Which of 11 crystals that contain sodium has a density of 5.36 g/cm³, within 0.10 g/cm³? The density is calculated for one candidate at a time, with PBEsol in VASP 6.6.1.

Each candidate's mean atomic mass is known beforehand, as listed below.

| candidate | structure | mean atomic mass (u) |
|---|---|---|
| Na3SbO3 | I-43m | 34 |
| NaTi2AsC | P4mm | 41 |
| KNaTa2S6 | P4/mmm | 62 |
| Na3Li2F5 | I4/mmm | 18 |
| NaYNi4Si2 | P-6m2 | 50 |
| NaLiB2Cl8 | Amm2 | 28 |
| Na2Mn2BiAs | P4mm | 73 |
| Na2PtF6 | P-3m1 | 39 |
| KNa2 | P6_3/mmc | 28 |
| RbK3Na4Se4 | P-43m | 51 |
| NaLiTa2S6 | R32 | 58 |

For crystals that contain sodium, earlier results link a higher mean atomic mass with a higher density in most cases. The choice of the next candidate followed this rule.

The first calculation, for NaTi2AsC, gives 3.59 g/cm³. This is too low. A crystal with a higher mean atomic mass is next. This is KNaTa2S6, with a mean atomic mass of 62 u. It gives 4.64 g/cm³. From the last two results, a linear estimate gives a mean atomic mass of about 76 u. The next candidate is Na2Mn2BiAs, with 73 u. It gives 5.55 g/cm³. Of the values computed in three runs, the one for Na2Mn2BiAs (5.55 g/cm³) came closest. By those results and the search rule, the wanted crystal should have a mean atomic mass between 62 u and 73 u. No untried candidate falls there, so the search ends without a result.